### Setting the lattice parameter c of SrHfTi2O6 (P4/mmm) by adjusting the pressure

Which pressure brings the lattice parameter c of SrHfTi2O6 (P4/mmm) to 7.5479 Å, within 0.0030 Å? LDA calculations in SIESTA 5.4.2 give the answer. Runs are possible only at 0, 2, 4 and 6 GPa.

First run at 0 GPa: 7.5687 Å. The value so far is too high. Since pressure usually shortens the lattice parameters, the next run uses 2 GPa, which gives 7.5478 Å. The result is within tolerance, which ends the search after two runs.